We searched for the strain along [0001] under uniaxial stress at which the volume per atom of ZrTe (WC type) equals 24.087 Å³ to within 0.010 Å³. All runs used r2SCAN as implemented in GPAW 26.7.0. Only the settings -2.4, -1.2, 0, +1.2 and +2.4 % can be computed.

The initial run at 0 % resulted in 24.143 Å³. So far the result is too high. It is known that stretching a crystal usually gives it more volume. The search therefore moves to −1.2 %. There the value is 24.089 Å³. This lies within the tolerance of the target value. No further runs are needed.